Selection among crystals of three elements by minimum direct gap

The aim is to identify, among 9 crystals of three elements, a crystal whose minimum direct gap is 1.48 eV within 0.10 eV. Candidates are calculated sequentially with PBE+D3, using VASP. The calculations used structures previously relaxed with PBE.

Known values of the mean atomic mass are available for all candidates and are given in the following table.

```
candidate  structure  mean atomic mass (u)
CaPbO2          Pmma                 69.82
LaAgO2          R-3m                 69.69
Ca2In2O5        Ima2                 43.31
GeSnO4        P2_1/c                 42.56
SrGeO3           R32                 41.65
SiCO4         C222_1                 17.35
InAlN2          P3m1                 42.45
SiGeO4          Fmmm                 27.45
Cs2SnI6        Fm-3m                127.33
```

The selection relies on a trend seen in earlier results for crystals of three elements: a higher mean atomic mass mostly accompanies a smaller minimum direct gap. The search begins with SiCO4, which gives 6.37 eV. Since the value exceeds the target, the search moves to a higher mean atomic mass and takes Cs2SnI6 (127.33 u). Its result is 0.26 eV. The result is too low. The next candidate therefore has a lower mean atomic mass: CaPbO2, at 69.82 u, which gives 1.54 eV. This lies within the tolerance, which identifies this crystal as the one sought.